Matching a desired volume per atom within a set of crystals that contain strontium

Which of 9 crystals that contain strontium reaches a volume per atom of 14.3 Å³, within 0.5 Å³? To answer this, I computed the volume per atom of one candidate at a time with PBE+U in VASP 6.6.1.

The following table lists the mean atomic mass, already known for every candidate.

```
candidate,structure,mean atomic mass (u)
Sr2MnIrO6,P2_1/c,52
Sr2GdReO6,Fm-3m,61
SrCrSi2O7,Cmcm,28
Sr2GdTaO6,P2_1/c,61
Sr3Eu2Mg2P6,Pbam,62
SrEu2As4,Fdd2,99
Sr2NdMn2O7,I4/mmm,45
Sr3Cr2O5F2,I4/mmm,40
Sr2CaMn4O8,Cmmm,38
```

For crystals that contain strontium, previous results indicate that the volume per atom is mostly larger when the mean atomic mass is higher. This guided my selection.

1. The search opened with SrCrSi2O7, which yielded 12.8 Å³.
2. The value falls short of the target. I therefore chose a candidate with a higher mean atomic mass, namely Sr2CaMn4O8 (38 u), and obtained 14.2 Å³.

This agrees with 14.3 Å³ within the tolerance, so no further candidates needed to be examined.